The question is which of 13 crystals that contain indium reaches a transverse speed of sound of 4.67 km/s, within 0.10 km/s. I compute the candidates one by one with PBEsol in VASP.

I already have the mean atomic mass for every candidate, as listed here.

```json
[
  {"candidate": "ScInCdO4 (R3m)", "mean atomic mass (u)": 48},
  {"candidate": "GaIn3Sb2P2 (R3m)", "mean atomic mass (u)": 90},
  {"candidate": "AlIn2SbP2 (Imm2)", "mean atomic mass (u)": 73},
  {"candidate": "Al2In2Sb3As (Pm)", "mean atomic mass (u)": 90},
  {"candidate": "In3SbN2 (I-4m2)", "mean atomic mass (u)": 82},
  {"candidate": "Ga2InSb3 (P6_3mc)", "mean atomic mass (u)": 103},
  {"candidate": "In2CdSe4 (I-4)", "mean atomic mass (u)": 94},
  {"candidate": "GaInSbP (P4mm)", "mean atomic mass (u)": 84},
  {"candidate": "Ga4InSb4P (I-4)", "mean atomic mass (u)": 91},
  {"candidate": "KSrIn3P4 (P-43m)", "mean atomic mass (u)": 66},
  {"candidate": "YSc2InN4 (Pmm2)", "mean atomic mass (u)": 44},
  {"candidate": "AlIn5As3P3 (P3m1)", "mean atomic mass (u)": 77},
  {"candidate": "ScAl2InO6 (R3)", "mean atomic mass (u)": 31}
]
```

Earlier results for crystals that contain indium show that those with a higher mean atomic mass mostly have a lower transverse speed of sound. I used this to choose among the candidates.

1. For Ga4InSb4P, the first candidate, I get 2.39 km/s.
2. Since the value is below the target, I choose YSc2InN4, whose mean atomic mass is lower at 44 u. Its result is 4.60 km/s.

This is the crystal I was looking for.